At which share of Bi replaced by As does the density of BaMg2Bi2 (P-3m1) come to 4.2 g/cm³, within 0.1 g/cm³? This is determined by calculations with PBEsol in VASP. The available settings are limited to 0, 25, 50, 75 and 100 %, and no runs are possible in between.

Starting at 0 %, the result is 6.0 g/cm³. Setting 50 % was chosen next. The first run, at the end of the available range, had given a value above the target, which leaves only settings on one side. The run with 50 % gives 5.3 g/cm³. Not far enough yet. At 75 %, further along, the value is 4.8 g/cm³. Correct direction, insufficient step. Continuing to 100 % gives 4.2 g/cm³. This agrees with the target within tolerance, which ends the search.